The 12 crystals that contain silicon considered here are calculated one at a time with PBEsol in the unnamed plane-wave code, until one gives a Debye temperature of 461.8 K within 7.0 K. The known mean atomic masses of the candidates are as follows.

```
candidate,structure,mean atomic mass (u)
Ti2V2Si4As3P,I4mm,47.1
Ru2SiGe,Heusler,75.7
Ru4Si3C,R3,62.6
Ta2NbSiC4,P3m1,66.4
Nb2NiSi2,Immm,60.1
HfTiSi,P6_3/mmc,84.8
W3Si4,I4/mmm,94.8
Si7Ge,Pm,33.7
TaWSiC,P3m1,101.2
VCo2WSi2,Pmc2_1,68.1
Ru2SiGe,P4/mmm,75.7
HfTiWSi6,P2,64.3
```

Within crystals that contain silicon, earlier work shows that a lower Debye temperature is mostly found together with a higher mean atomic mass, and candidates are chosen accordingly.

1. For TaWSiC, the first candidate, the Debye temperature comes out at 430.0 K.
2. The value lies below the target, so HfTiSi, whose mean atomic mass of 84.8 u is lower, is calculated next, giving 408.9 K.
3. HfTiSi does not follow the expected tendency: its result moves away from the target, so factors other than the mean atomic mass play a part. With the result below the target, VCo2WSi2 follows, having a mean atomic mass of 68.1 u, which is lower. Its result is 540.4 K.
4. The result exceeds the target. The next candidate is therefore Ru2SiGe (Heusler), whose mean atomic mass is higher at 75.7 u, and it yields 456.0 K.

This crystal meets the target within the tolerance and is the one sought, found after four runs.